**Tuning the density of Ta3SnS6 (P6_3/mcm) by biaxial strain in the (0001) plane**

This section determines the biaxial strain in the (0001) plane for which the density of Ta3SnS6 (P6_3/mcm) is 6.81 g/cm³ within 0.02 g/cm³. All runs use PBE in Quantum ESPRESSO 7.5. Runs are available at -3, -2, -1 and 0 % and at no intermediate or further settings.

The first run, at 0 %, gives 6.61 g/cm³.

It is known that stretching a crystal usually lowers its density. With the current value too low, this points to -2 % as the next setting. The run gave 6.81 g/cm³.

This is sufficiently close to the target of 6.81 g/cm³, so the search ends after two runs.